Which biaxial strain in its plane brings the minimum direct gap of ZrHf2TiBr4N4 (single layer) to 1.72 eV, within 0.01 eV? r2SCAN calculations in VASP give the answer. The only available settings are 0, +0.75, +1.5 and +2.25 %.

The first run, at +2.25 %, gives 1.63 eV. The opening run took the outermost setting and fell short of the target. This leaves a single direction open. Moving to +1.5 % gives 1.67 eV.

Drawing a straight line through the last two results puts the target near +0.56 %. The closest available setting is +0.75 %, which gives 1.72 eV. The result is within tolerance, which ends the search after three runs.

The runs described above are listed below in the order they were made.

| strain (%) | minimum direct gap (eV) |
|---|---|
| 2.25 | 1.63 |
| 1.5 | 1.67 |
| 0.75 | 1.72 |